### Picking a crystal by its volume per atom from crystals of space group I4/mmm that contain tellurium

Which of these 11 crystals of space group I4/mmm that contain tellurium has a volume per atom of 28.4 Å³, within 0.6 Å³? We calculate the volume per atom for one candidate at a time, using PBE in the unnamed code.

Before we start, the table shows the known mean atomic mass of every candidate.

\begin{tabular}{lr}
\hline
candidate & mean atomic mass (u) \\
\hline
Mg5Te & 42 \\
Bi2Te & 182 \\
Bi2TeO4 & 87 \\
TeSe3 & 91 \\
Al2Te & 61 \\
Pb4Te3Se & 161 \\
MgZn4Te & 69 \\
Pb3TeSe2 & 151 \\
Zn2CdTe3 & 104 \\
NbTlTe4 & 135 \\
SiGeTe2S2 & 70 \\
\hline
\end{tabular}

We can use a trend seen in earlier results for crystals of space group I4/mmm that contain tellurium. Those with a higher mean atomic mass mostly have a larger volume per atom, which tells us where to look.

The first candidate is Pb4Te3Se, which gives 34.2 Å³. Since the result is too high, the next candidate should have a lower mean atomic mass. We take NbTlTe4 (135 u) and get 36.7 Å³. The value for NbTlTe4 went the wrong way, even though its mean atomic mass suggested otherwise. So the mean atomic mass is not all that counts, and we continue. We are above the target, which points to a lower mean atomic mass. The next candidate is Bi2TeO4, with a mean atomic mass of 87 u, and it gives 17.4 Å³. With a straight line through the last two results, the target should be at a mean atomic mass of about 114 u. Nearest to that among the rest is Zn2CdTe3, at 104 u, which gives 28.1 Å³. This crystal matches the target of 28.4 Å³, so we are done after four runs.